The question was what share of Si replaced by C brings the lattice parameter c of Si (I4/mmm) to 2.774 Å, give or take 0.070 Å. I searched for the answer with PET-OMat-S in UPET. The settings available to me are 0, 25, 50, 75 and 100 %, and nothing in between.

The first calculation was at 100 %. It came out at 2.510 Å. The value from my first run was too low, and that run had used the last setting available in that direction. That left one side only, so I tried 75 % and got 2.801 Å.

This is close enough to 2.774 Å, and the search ended with that run. Exactly 2.774 Å should be reached near 77.3 %, interpolating between the results.